Selecting one of the crystals of space group R3 that contain sulfur by its longitudinal speed of sound

Among 10 crystals of space group R3 that contain sulfur, I searched for one whose longitudinal speed of sound equals 4.443 km/s to within 0.100 km/s, using PBEsol calculations in the unnamed code, one candidate at a time. The mean nearest-neighbour distance of each candidate is known from earlier calculations and is listed below.

```
candidate  mean nearest-neighbour distance (Å)
Mg6Se5S                                 2.5199
Al3InS6                                 2.3972
Zn6Se5S                                 2.3899
Cd6Se5S                                 2.5871
Hg6Se5S                                 2.6049
AlGa2InS6                               2.4003
AlIn3S6                                 2.4638
Ni3SO6                                  1.7867
Al2GaInS6                               2.4009
AlGaIn2S6                               2.4451
```

Earlier results for crystals of space group R3 that contain sulfur show that those with a larger mean nearest-neighbour distance mostly have a lower longitudinal speed of sound. I used this to guide the choice of the next candidate.

For the first candidate, Ni3SO6, the calculation gives 6.925 km/s.

Because this is too high, I picked Zn6Se5S next, with a larger mean nearest-neighbour distance (2.3899 Å). The calculation yields 4.504 km/s.

The search therefore ends here, with this crystal as the one sought.